Mg2SiSnN4 (C2): pressure required for a target volume per atom

The pressure is sought at which Mg2SiSnN4 (C2) has a volume per atom of 11.15 Å³, within 0.05 Å³, using calculations with r2SCAN in VASP. Runs could be performed at 0, 4, 8, 12 and 16 GPa and at no other settings.

The initial run at 0 GPa yields 12.15 Å³.

Since pressure lowers the volume per atom and the present value is too high, 8 GPa is the natural next setting. It yields 11.60 Å³.

By a linear estimate from the last two runs, the target lies at about 14.5 GPa. The nearest setting, 16 GPa, yields 11.16 Å³.

This falls within the tolerance, which concludes the search.

The runs described above are listed below in the order in which they were made.

| pressure (GPa) | volume per atom (Å³) |
|---|---|
| 0 | 12.15 |
| 8 | 11.60 |
| 16 | 11.16 |